Task: among 17 crystals that contain nitrogen, find one with a formation energy of −0.241 eV/atom, within 0.050 eV/atom. Each candidate is calculated in turn with r2SCAN+D3(BJ) in the unnamed plane-wave code.

The mean nearest-neighbour distance of every candidate is known from earlier calculations. Here they are.

| candidate | structure | mean nearest-neighbour distance (Å) |
|---|---|---|
| Al2InAsN2 | P3m1 | 2.058 |
| Sr4Bi2PN | Amm2 | 2.866 |
| Mg2SiGeN4 | I-4 | 1.845 |
| HgH4C3I2N | P-1 | 1.559 |
| Sr2SiGeN4 | I-4 | 1.977 |
| Sr2N | R-3m | 2.590 |
| Ti3AlN2 | P6_3/mmc | 2.193 |
| Hf3CN2 | P-3m1 | 2.256 |
| NbN | NiAs type | 2.202 |
| Al4GaN5 | R-3m | 2.024 |
| SiN | Pnnm | 1.735 |
| C4S3N5 | P-1 | 1.427 |
| PdH12C12N2Cl4 | P-1 | 1.296 |
| ZnH10C10N2Cl4 | P2_1/c | 1.310 |
| AlB5PN5 | P3m1 | 1.622 |
| AlGa2In3N6 | Cm | 1.979 |
| LiNbNCl | P-6m2 | 2.247 |

We choose by mean nearest-neighbour distance. For crystals that contain nitrogen, a larger mean nearest-neighbour distance has mostly gone with a lower formation energy. The first candidate is Sr2N. Its formation energy comes out as −0.731 eV/atom. This is too low, so we need a smaller mean nearest-neighbour distance. Ti3AlN2 has 2.193 Å. Its result is −1.565 eV/atom. Ti3AlN2 went the wrong way, against the rule of thumb. The mean nearest-neighbour distance alone does not decide the result. We continue. Since the last result is too low, the next candidate has a smaller mean nearest-neighbour distance: PdH12C12N2Cl4, at 1.296 Å, giving −0.244 eV/atom. PdH12C12N2Cl4 gives −0.244 eV/atom, within the tolerance. Done after three runs.